Searching crystals that contain carbon for a given Fermi velocity

I look among 11 crystals that contain carbon for one with a Fermi velocity of 6.606 ×10⁵ m/s, within 0.100 ×10⁵ m/s. Each candidate is calculated separately with LDA+SOC in FLEUR MaX-R8.1. Before these calculations, I relaxed the crystal structures with a different method, PBE.

The following table gives the known mean atomic mass of every candidate.

| candidate | mean atomic mass (u) |
|---|---|
| ZrNbC2 (P4/mmm) | 52.04 |
| TiNbC2 (P4/mmm) | 41.20 |
| HfNbC2 (P4/mmm) | 73.85 |
| TaNbC2 (P4/mmm) | 74.47 |
| SnC (rock salt) | 65.36 |
| NbVC2 (P4/mmm) | 41.97 |
| SiC (rock salt) | 20.05 |
| GeC (rock salt) | 42.32 |
| TiTaC2 (P4/mmm) | 63.21 |
| TaVC2 (P4/mmm) | 63.98 |
| HfTaC2 (P4/mmm) | 95.87 |

Among crystals that contain carbon, earlier results show that a higher mean atomic mass mostly comes with a higher Fermi velocity. So I use the mean atomic mass to decide which candidate to try.

1. Starting with TaNbC2, I find 8.337 ×10⁵ m/s.
2. The result is above the target. I therefore choose TiNbC2, with a lower mean atomic mass of 41.20 u, and get 6.119 ×10⁵ m/s.
3. From a linear estimate through the last two results, I expect the target near a mean atomic mass of 48.51 u. The closest remaining candidate is ZrNbC2, at 52.04 u. It yields 6.544 ×10⁵ m/s.

With this result I have found the crystal I was looking for.